Runs with PBEsol in GPAW 26.7.0 determine the biaxial strain in the (110) plane at which Ca3Pb (Cu3Au type) has a volume per atom of 31.628 Å³, within 0.100 Å³. Only the settings -2, -1, 0, +1 and +2 % are available for this search.

A first run at −2 % returns 30.140 Å³.
So far the result is too low, and stretching a crystal usually gives it more volume. The next run therefore uses −1 % and yields 30.635 Å³.
A straight line through the last two runs reaches the target at about +1.0 %. The nearest available setting is +1 %, and it gives 31.668 Å³.
With this result inside the tolerance, the search concludes after three runs.